Calculations with r2SCAN+D3(BJ) in GPAW 26.7.0 are used to search 10 crystals that contain aluminium for a band gap of 1.8 eV, within 0.1 eV. One candidate is calculated at a time. The table below lists the mean nearest-neighbour distance of each candidate, as known from earlier calculations.

| candidate | structure | mean nearest-neighbour distance (Å) |
|---|---|---|
| AlCd2AuSe4 | I-42m | 2.4830 |
| Al2SbP | P3m1 | 2.4454 |
| Ga3AlAs4 | P-43m | 2.4461 |
| AlSb | I-4m2 | 2.8061 |
| Al2SeS | Cm | 2.3586 |
| ScAlSe3 | P3m1 | 2.4614 |
| Al2AsP | P3m1 | 2.3890 |
| Al4Ga2In2Te3Se5 | Pm | 2.5080 |
| ZnAl | WC type | 2.7638 |
| BaAlSi | P-6m2 | 2.8481 |

The selection relies on a trend seen in earlier results for crystals that contain aluminium: those with a larger mean nearest-neighbour distance mostly have a smaller band gap. Starting with Al2AsP, the calculation yields a band gap of 2.1 eV. With the result too high, a candidate with a larger mean nearest-neighbour distance is selected, namely ScAlSe3 at 2.4614 Å. It yields 1.8 eV. This is the crystal that was sought, and the search ends.